## Finding the biaxial strain in the (0001) plane that gives Ta5Si3 (P6_3/mcm) its target mean nearest-neighbour distance

The question for Ta5Si3 (P6_3/mcm) is at which biaxial strain in the (0001) plane its mean nearest-neighbour distance reaches 2.57 Å, within 0.01 Å. We answer it with PBE calculations in VASP 6.6.1. For this study, runs are limited to -2, -1, 0, +1 and +2 %, with nothing in between.

Starting point: 0 %, which gives 2.61 Å. So far the result is too high. We know that stretching a crystal usually moves its atoms apart, so that points to -1 % as the next setting. It gives 2.60 Å. The step helped but did not reach the target, so the next run goes further, to -2 %. It comes out at 2.57 Å. That is inside the tolerance, so the search stops here after three runs.